# Matching a target net spin moment per atom within films with (0001) faces that contain nickel

To find a net spin moment per atom of 0.6 μB within 0.1 μB among 14 films with (0001) faces that contain nickel, candidates are calculated one at a time with PBEsol in GPAW.

Previously calculated densities of states near the Fermi level of the candidates are given in the table below.

| candidate | crystal structure | film | DOS within 0.2 eV of the Fermi level (states/eV per atom) |
|---|---|---|---|
| Ni2Au(0001) | – | 12 Å, Au at the surface | 1.432 |
| Co3Ni2(0001) | – | 10 Å, Ni at the surface | 1.190 |
| CoNiPt(0001) | – | 12 Å, Pt at the surface | 1.126 |
| Ni(0001) | hcp | 14.1 Å | 1.968 |
| Fe2Ni(0001) | CdI2 type | 4.8 Å | 0.939 |
| Ni2Cu(0001) | – | 12 Å, Cu at the surface | 1.408 |
| CoNi2(0001) | CdI2 type | 12.0 Å | 1.263 |
| Fe3Ni2(0001) | R-3m | 4.0 Å | 1.137 |
| CoNiCu(0001) | – | 12 Å, Cu at the surface | 1.040 |
| CoNi3(0001) | P6_3/mmc | 8.0 Å | 1.387 |
| CoNiRu(0001) | – | 12 Å, Ru at the surface | 1.347 |
| FeCoNi(0001) | – | 12 Å, Fe at the surface | 1.422 |
| Ni3Au2(0001) | – | 10 Å, Au at the surface | 1.298 |
| CoNi(0001) | – | 8 Å, Ni at the surface | 1.109 |

Previous results for films with (0001) faces that contain nickel link a higher density of states near the Fermi level mostly to a smaller net spin moment per atom, and the choice is based on this. We start with CoNi2(0001), whose net spin moment per atom comes out as 1.0 μB. This is too high, so a crystal with a higher density of states near the Fermi level follows: FeCoNi(0001) (1.422 states/eV per atom), which gives 1.6 μB. The result for FeCoNi(0001) runs against the rule of thumb and lies further from the target, so more than the density of states near the Fermi level matters. We continue. Being too high, the result calls for a higher density of states near the Fermi level. Ni(0001), with 1.968 states/eV per atom, gives 0.6 μB. The target is met by Ni(0001), at 0.6 μB, after three runs.